The aim is to find the biaxial strain in the (11-20) plane at which the mean nearest-neighbour distance of GaIn5N6 (P3m1) comes to 2.148 Å, within 0.002 Å, using PBE calculations in SIESTA. Calculations can be carried out only at the following settings: -1.5, 0, +1.5 and +3 %.

The search starts at 0 %, which gives 2.137 Å.

At this stage the value is too low. Given that stretching a crystal usually moves its atoms apart, +3 % is the setting to try next, and it gives 2.158 Å.

From a linear estimate through the last two runs, the target lies near +1.6 %. The run at +1.5 %, the closest available, gives 2.148 Å.

The search is complete, since this value is within the tolerance.